**Tuning the mean nearest-neighbour distance of SrZn2Ge2 (I4/mmm) by pressure**

Which pressure gives SrZn2Ge2 (I4/mmm) a mean nearest-neighbour distance of 2.7351 Å? The tolerance is 0.0010 Å. Runs with MACE-MPA-0 in MACE settle this. Only the settings 0, 0.5, 1 and 1.5 GPa are available for runs.

Starting at 0 GPa gives a value of 2.7589 Å. It is known that pressure usually brings the atoms closer together. The value reached so far is too high. The next run therefore uses 1 GPa. Its result is 2.7431 Å.

By a linear estimate, the target lies near 1.51 GPa. The next run uses 1.5 GPa, which is nearest. It gives 2.7356 Å. The result matches the target of 2.7351 Å within the tolerance. The search stops after three runs.